**Share of B replaced by Ga required for a target mean nearest-neighbour distance in CsBSe3 (P2_1/c)**

This search looks for the share of B replaced by Ga that gives CsBSe3 (P2_1/c) a mean nearest-neighbour distance of 2.40 Å, with a tolerance of 0.01 Å. All runs use PBE in VASP. Runs are available only at 0, 25, 50, 75 and 100 %.

The first run, at 75 %, gives 2.60 Å. Too high, but the direction is not yet known, so the next run is at 100 %. It gives 2.68 Å.

The value moved away from the target. A run at 25 %, in the opposite direction, gives 2.46 Å. By a straight line through the two latest values, the target lies at about 5 %. At 0 %, the nearest setting, the result is 2.40 Å. This lies within the tolerance of the target, so the search ends.

All runs are listed below in the order in which they were carried out.

| share replaced (%) | mean nearest-neighbour distance (Å) |
|---|---|
| 75 | 2.60 |
| 100 | 2.68 |
| 25 | 2.46 |
| 0 | 2.40 |